### Crystals that contain zirconium with a given formation energy

This entry searches 10 crystals that contain zirconium for a formation energy of −2.9018 eV/atom within 0.0900 eV/atom. Each candidate is calculated in turn with PW91 in SIESTA 5.4.2. The following values of mean nearest-neighbour distance come from earlier calculations on the candidates.

| candidate | mean nearest-neighbour distance (Å) |
|---|---|
| SrZrAl2O6 (P4/mmm) | 2.00 |
| ZrHfPdP (P2_1/m) | 2.60 |
| ZrHfCuP (P2_1/m) | 2.53 |
| BaZrAl2O6 (P4/mmm) | 2.02 |
| MgZrAl2O6 (P4/mmm) | 1.97 |
| ZrTe (NiAs type) | 2.95 |
| CaZrAl2O6 (P4/mmm) | 1.99 |
| SrZr2PbO6 (P4/mmm) | 2.26 |
| ZrMoN2 (P-6) | 2.11 |
| BaSrZr2O6 (Fm-3m) | 2.27 |

Earlier results for crystals that contain zirconium show that those with a larger mean nearest-neighbour distance mostly have a higher formation energy. This trend guides the choice of candidates, and it applies only to crystals that contain zirconium.

ZrHfCuP comes first and gives −0.8105 eV/atom. Above target, so a smaller mean nearest-neighbour distance is needed. MgZrAl2O6, at 1.97 Å, gives −2.8963 eV/atom. This crystal is the one that was looked for. No further candidates are checked.